## Which biaxial strain in the (0001) plane gives the wanted volume per atom for VInP2Br2 (P-6m2)

The volume per atom of VInP2Br2 (P-6m2) should come to 23.21 Å³, within 0.04 Å³. The question is which biaxial strain in the (0001) plane achieves this. Runs with PBE+D3(BJ) in GPAW are used to find out. Only -1, -0.5, 0, +0.5 and +1 % can be used. Other settings are not available for runs.

The first run is at 0 %. It gives 22.83 Å³.

The value so far is too low. It is known that stretching a crystal usually gives it more volume. The next setting is therefore +1 %. It gives 23.23 Å³. This is within the tolerance. The search ends.